Among 8 crystals that contain thallium, which one has a minimum optical phonon frequency of 69.0 cm⁻¹ to within 2.0 cm⁻¹? I find out by calculating candidates one by one with PBEsol, in GPAW 26.7.0. The following table collects the bulk moduli of the candidates, taken from earlier calculations.

| candidate | structure | bulk modulus (GPa) |
|---|---|---|
| AlTlSb2 | P-4m2 | 44.6 |
| CsTlP2S6 | Imm2 | 10.3 |
| CsTiTlH6 | P3m1 | 18.5 |
| LaTlHg2 | Heusler | 61.1 |
| Tl2BrCl | R-3m | 22.6 |
| Lu3TlC | Pm-3m | 95.0 |
| CaTl3 | Cu3Au type | 40.1 |
| GaInTl2Se4 | I-42m | 31.9 |

Earlier results for crystals that contain thallium show that those with a higher bulk modulus mostly have a higher minimum optical phonon frequency, and I use this to guide the choice.

1. The first candidate is CaTl3, and its minimum optical phonon frequency comes out as 52.2 cm⁻¹.
2. To bring the value up I take LaTlHg2, whose bulk modulus of 61.1 GPa is higher. It yields 70.0 cm⁻¹.

This crystal fits 69.0 cm⁻¹, and it ends the search after two runs.